I want the mean nearest-neighbour distance of BaSrHf2O6 (P4/mmm) to come to 2.219 Å, within 0.001 Å, and I search for the shear strain between [100] and [001] that achieves this with PBEsol calculations in VASP. For this exercise, runs are possible at 0, +1.5, +3 and +4.5 % only.

Starting at +1.5 %, I obtain 2.221 Å. Since the result is too high and one run shows no direction, I add a run at +4.5 %. It gives 2.214 Å.

The linear estimate from the last two runs is about +2.4 %. I use +3 %, the nearest available setting, which gives 2.219 Å. The result lies within the tolerance, so I am done after three runs.